The aim was to find the share of S replaced by As that brings the lattice parameter a of MoTeS (R3m) to 3.369 Å, within 0.002 Å. I calculated it with r2SCAN+D3(BJ) in the unnamed code. Calculations are possible at 0, 8.33, 14.29 and 25 % only, and at no other setting.

The first run, at 0 %, gives 3.350 Å. My first run used a setting at one end of the range, and its value came out too low. That leaves only the settings on one side, so I ran 8.33 % next. It gives 3.368 Å. With this result the search is finished, after two runs in total.